The task is to find the biaxial strain in the (001) plane at which Sn (diamond) has a volume per atom of 35.757 Å³, to within 0.050 Å³, using calculations with PET-OMAD-S in UPET 0.3.1. Only 0, +1.5, +3 and +4.5 % are available as settings for the runs, and any answer must be chosen from among them.

At 0 %, where we start, the calculation gives 34.790 Å³. Since the value is too low and stretching a crystal usually gives it more volume, there is no need to test settings on the other side. The next run, at +1.5 %, produces 35.222 Å³. If we draw a straight line through the two most recent results, it meets the target near +3.4 %. We therefore run at +3 %, the closest setting we can use, and get 35.591 Å³. The last step went in the right direction but not far enough, so we go on to +4.5 %, which gives 35.730 Å³. The result is within the accepted tolerance, so we can stop.